### Finding a given formation energy among crystals of four elements

A formation energy of -2.9100 eV/atom, within 0.1000 eV/atom, is sought among 8 crystals of four elements. The formation energy of each candidate is obtained separately from a PBEsol calculation in Quantum ESPRESSO.

Earlier calculations have already provided the volume per atom of every candidate, summarised in the table that follows.

<table>
<tr><th>candidate</th><th>volume per atom (Å³)</th></tr>
<tr><td>BaSrTi2O6 (Fm-3m)</td><td>12.154</td></tr>
<tr><td>AlGa3As2P2 (Cm)</td><td>21.410</td></tr>
<tr><td>HfMo2SiO8 (I-4)</td><td>9.872</td></tr>
<tr><td>Pd2IrRuGe2 (P-6m2)</td><td>14.292</td></tr>
<tr><td>BeCdSn2As4 (I-42m)</td><td>24.643</td></tr>
<tr><td>La6InHgC2 (P4/mmm)</td><td>27.311</td></tr>
<tr><td>ZrTiW2N2 (Amm2)</td><td>12.926</td></tr>
<tr><td>B8Sb4AsP3 (I-4m2)</td><td>14.751</td></tr>
</table>

Among crystals of four elements, a larger volume per atom has generally gone together with a higher formation energy in earlier results, which helps to decide which candidate to try.

Starting with BaSrTi2O6, the calculation gives -3.2403 eV/atom. To bring the result up, a crystal with a larger volume per atom is needed, and Pd2IrRuGe2, with a volume per atom of 14.292 Å³, gives -0.2215 eV/atom. By a linear estimate from the last two results, the target corresponds to a volume per atom near 12.388 Å³. The closest remaining candidate is ZrTiW2N2 (12.926 Å³), which yields -0.8026 eV/atom. After three runs, the closest result remains that of BaSrTi2O6, at -3.2403 eV/atom. The search rule and the values obtained so far indicate that the wanted crystal has a volume per atom between 12.154 Å³ and 12.926 Å³, and as no untried candidate lies in that range, the search ends without a match.